**Search among crystals of space group P6_3/mmc for a specified value of the mean nearest-neighbour distance**

Among 14 crystals of space group P6_3/mmc, the one with a mean nearest-neighbour distance of 2.685 Å, within 0.040 Å, is sought. The mean nearest-neighbour distance is calculated for one candidate at a time with PBEsol in GPAW.

Known values of the mean atomic mass are collected for every candidate in the table below.

<table>
<tr><th>candidate</th><th>mean atomic mass (u)</th></tr>
<tr><td>GeO2</td><td>34.88</td></tr>
<tr><td>CuTe</td><td>95.57</td></tr>
<tr><td>Mg</td><td>24.30</td></tr>
<tr><td>TiTa2AlC2</td><td>76.80</td></tr>
<tr><td>ZrCd2</td><td>105.35</td></tr>
<tr><td>ScN</td><td>29.48</td></tr>
<tr><td>CsBr</td><td>106.41</td></tr>
<tr><td>TaSnS2</td><td>90.94</td></tr>
<tr><td>Zr2SeC</td><td>68.36</td></tr>
<tr><td>KZnP</td><td>45.15</td></tr>
<tr><td>Ti2CS</td><td>34.95</td></tr>
<tr><td>ZrIr3</td><td>166.97</td></tr>
<tr><td>Rh</td><td>102.91</td></tr>
<tr><td>GaRu3</td><td>93.23</td></tr>
</table>

Among crystals of space group P6_3/mmc, earlier results indicate that the mean nearest-neighbour distance is mostly larger where the mean atomic mass is higher. This trend was used in selecting candidates.

1. The calculation for GeO2, chosen as the first candidate, gives 1.735 Å.
2. As the value falls short of the target, a candidate with a higher mean atomic mass is chosen, namely ZrCd2 (105.35 u), which yields 2.897 Å.
3. The straight line through the latest two results reaches the target near a mean atomic mass of 92.49 u. GaRu3, whose mean atomic mass of 93.23 u is the closest of the remaining candidates, is calculated next and gives 2.641 Å.
4. Assuming a linear relation between the last two points, the target corresponds to a mean atomic mass of roughly 95.31 u. Among the candidates left, CuTe is closest at 95.57 u, and it yields 2.507 Å.
5. The rule of thumb is not followed by CuTe, whose result moved away from the target. Factors other than the mean atomic mass therefore play a role, and the search is continued. With the result below the target, Rh is selected next for its higher mean atomic mass of 102.91 u. This yields 2.683 Å.

This is within the tolerance of the target, 2.685 Å, and this crystal is therefore identified as the one sought. The search ended after five runs.